The aim is to determine the share of Ga replaced by Al for which LiGaO2 (P4/mmm) attains a lattice parameter c of 3.835 Å, within a tolerance of 0.007 Å. The calculations are carried out in MACE with MACE-MPA-0. Calculations are available only at the following settings: 0, 33.3, 66.7 and 100 %.

The first run, at 0 %, gives 3.881 Å.
At the extreme setting used first, the value was too high. This leaves only the settings on one side to be tried. The run at 66.7 % gives 3.790 Å.
Linear estimation from the two latest results suggests a setting of about 34 %. The nearest one available, 33.3 %, returns 3.836 Å.
This value meets the target of 3.835 Å within the tolerance, which concludes the search.